Searching among films with (11-20) faces for a target electron affinity

This section seeks, among 15 films with (11-20) faces, one whose electron affinity is 1.47 eV within 0.10 eV. Each candidate is calculated in turn with r2SCAN+D3(BJ) in VASP 6.6.1. Relaxed structures were taken from a prior step with r2SCAN.

The table below lists the band gap of each candidate, taken from earlier calculations.

```
candidate	crystal structure	film	band gap (eV)
AlGaSbAs(11-20)	R3m	4.2 Å	1.81
AlGa2As3(11-20)	P3m1	10.0 Å	1.09
Ga2InSbAs2(11-20)	P3m1	4.3 Å	1.67
CsSbF6(11-20)	R-3	11.3 Å	6.22
Hg2TeS(11-20)	R3m	8.8 Å	1.00
GaInSbP(11-20)	P3m1	8.4 Å	1.20
Al4SbAs2P(11-20)	P3m1	10.2 Å	1.40
AlInSbP(11-20)	R3m	4.3 Å	1.96
BaSrO2(11-20)	P-6m2	9.1 Å	1.31
InBSb2(11-20)	P3m1	8.1 Å	0.38
Ca2PI(11-20)	R-3m	17.2 Å	1.71
Li2HCl(11-20)	R-3m	15.0 Å	4.32
Ga3In2As4P(11-20)	R3m	8.2 Å	1.41
In2SbAs(11-20)	R3m	6.7 Å	0.55
ZnCdHgTe3(11-20)	P3m1	9.0 Å	1.53
```

As earlier results for films with (11-20) faces show, those with a larger band gap tend to have a smaller electron affinity, which serves as a guide in choosing candidates.

First, Ga2InSbAs2(11-20) is calculated, giving an electron affinity of 3.67 eV. Next comes Li2HCl(11-20), chosen for its larger band gap of 4.32 eV because the last result was too high, and it yields 1.42 eV. With this result inside the tolerance, the search among crystals ends after two runs.